Among 12 films that contain phosphorus, I looked for one with a work function of 5.22 eV (within 0.05 eV), calculating candidates one by one with PBEsol in VASP. Earlier calculations provide the mean nearest-neighbour distance for every candidate, as shown in the following table.

| candidate | crystal structure | film | mean nearest-neighbour distance (Å) |
|---|---|---|---|
| Nb2AsP(100) | Imm2 | 10.1 Å | 2.485 |
| Mn2CoNiP2(100) | Pmn2_1 | 5.1 Å | 2.220 |
| CaPd2P2(100) | I4/mmm | 8.2 Å | 2.424 |
| AlB3As2P2(010) | Cm | 5.1 Å | 2.018 |
| CrP2(100) | C2/m | 7.1 Å | 2.296 |
| Fe3B10P2(010) | – | 8 Å, P at the surface | 1.784 |
| Li2AgP(0001) | P6_3/mmc | 19.0 Å | 2.498 |
| CaPd2AsP(100) | – | 9 Å, P at the surface | 2.485 |
| YNi2P2(100) | I4/mmm | 3.8 Å | 2.298 |
| HfCu2P2(0001) | P-3m1 | 12.1 Å | 2.312 |
| CaCo2P2(100) | I4/mmm | 5.7 Å | 2.280 |
| SrSnP(001) | – | 9 Å, Sn at the surface | 2.620 |

For films that contain phosphorus, previous results indicate that the mean nearest-neighbour distance and the work function tend to move in opposite directions: where the mean nearest-neighbour distance is larger, the work function is mostly smaller. This informs the order of candidates.

1. The calculation for Nb2AsP(100), the first candidate, gives 4.63 eV.
2. The value is too low. Moving to a smaller mean nearest-neighbour distance, the next candidate was HfCu2P2(0001), with 2.312 Å, and it gave 4.56 eV.
3. This result for HfCu2P2(0001) runs against the expected trend, so the mean nearest-neighbour distance cannot be relied on entirely. Since the result is below the target, I chose a crystal with a smaller mean nearest-neighbour distance, namely Mn2CoNiP2(100) (2.220 Å), which gave 4.66 eV.
4. That is too low, so the next candidate should have a smaller mean nearest-neighbour distance: AlB3As2P2(010), at 2.018 Å. It gave 5.26 eV.

This is the crystal in question, and the search ends after four runs.